For SrZrRu6Si4 (P6/mmm), the pressure is varied until the calculated volume per atom equals 15.999 Å³ within 0.040 Å³. All runs use MACE-MPA-0 in MACE. Calculations are available only at the settings 0, 2, 4 and 8 GPa.

The first run, at 0 GPa, gives 16.391 Å³. The value so far is too high. Since pressure lowers the volume per atom, the next run used 2 GPa, which gave 16.186 Å³. A straight line through the last two runs reaches the target at about 3.8 GPa. The nearest available setting is 4 GPa, which gives 15.994 Å³. Since this value is within the tolerance of the target value, no further runs are needed.